The question here is which of 12 crystals of space group F-43m has a minimum direct gap of 4.467 eV, within 0.100 eV. The minimum direct gap is calculated for one candidate at a time with HSE06 in VASP. Structural relaxation had already been done with PBEsol, and the calculations use those structures. The mean atomic mass is already known for every candidate and is listed below.

```
candidate   mean atomic mass (u)
SnSiO4                        35
MgIn4CdO8                     52
SiGeO4                        27
CsRbHfI6                     129
BaSrTiSnO6                    49
BaMgHfTiO6                    48
HfSiO4                        45
CsKNiF6                       38
ZrSiO4                        31
ReTeS                        115
TiSiO4                        23
KCaHfNbO6                     45
```

Within crystals of space group F-43m, earlier results show that the minimum direct gap is mostly smaller where the mean atomic mass is higher. This tendency guides the selection.

1. The first candidate is HfSiO4, with a minimum direct gap of 6.359 eV.
2. Too high a result points to a higher mean atomic mass, and MgIn4CdO8, at 52 u, is calculated next, yielding 3.059 eV.
3. Drawing a straight line through the last two results places the target near a mean atomic mass of 49 u. The closest remaining candidate is BaSrTiSnO6, with 49 u, which yields 4.766 eV.

Taken together, the three runs narrow the expected mean atomic mass of the wanted crystal to the range between 49 u and 52 u, with 4.467 eV as the aim. None of the candidates not yet tried lies in that range, so the search stops here. The closest value obtained was 4.766 eV, for BaSrTiSnO6.